Calculations in the unnamed plane-wave code with PBEsol are used here. They should find the share of Ho replaced by Y at which HoN (rock salt) reaches a volume per atom of 13.90 Å³, within 0.02 Å³. For this search, the available settings are 0, 25, 50, 75 and 100 %. Values in between cannot be calculated.

Run one is at 100 %. It yields 14.32 Å³. Because the first run sat at the end of the range and came out too high, only one side can be searched. 50 % is tried next. It yields 14.09 Å³. A straight line through the last two runs reaches the target near 9 %. The closest available setting is 0 %. It gives 13.89 Å³. Close enough. The target of 13.90 Å³ is reached, and the search ends after three runs.